## Band gap of GaS (single layer) as a function of biaxial strain in its plane

At which biaxial strain in its plane does the band gap of GaS (single layer) come to 2.320 eV, within 0.040 eV? I used WC calculations in SIESTA 5.4.2 to find out. I can only run the calculation at the following settings: -1.2, 0, +1.2 and +2.4 %.

A first calculation at +2.4 % gives 2.027 eV.

My first run used a setting at one end of the range, and its value came out too low. That leaves only the settings on one side, so I ran 0 % next. It gives 2.643 eV.

The linear estimate from the last two runs is about +1.3 %. I used +1.2 %, the nearest setting available, and it gives 2.329 eV.

With this result the search is finished, after three runs in total.